The task is to find a crystal with an elastic constant C44 of 30 GPa, within 5 GPa, among 14 crystals of space group P4/mmm. Each candidate is calculated separately with PET-OMat-S in UPET 0.3.1.

Previous calculations supply the volume per atom for all candidates. They are listed below.

| candidate | volume per atom (Å³) |
|---|---|
| TaCu6W | 13.57 |
| ZrTaCN | 11.68 |
| MgHf2IN3 | 15.13 |
| CuAg2Rh | 15.31 |
| Mg6Zn2BN | 17.33 |
| NbCrC2 | 10.35 |
| Mg2Mn6CN | 11.68 |
| Mn4Al5Co | 12.93 |
| FeCo6Sb | 11.87 |
| TaCo6Mo | 11.76 |
| Fe4Ni3Pt | 11.92 |
| ZrVC2 | 11.12 |
| TiTaCo2 | 13.54 |
| Ba2ZrHfO6 | 15.01 |

Among crystals of space group P4/mmm, a larger volume per atom has in earlier results mostly gone together with a lower elastic constant C44. The search draws on this tendency.

We begin with CuAg2Rh, which gives 64 GPa. Too high a result points to a crystal with a larger volume per atom. The choice is Mg6Zn2BN, with 17.33 Å³. It yields 30 GPa. The tolerance is satisfied. The search ends with this crystal.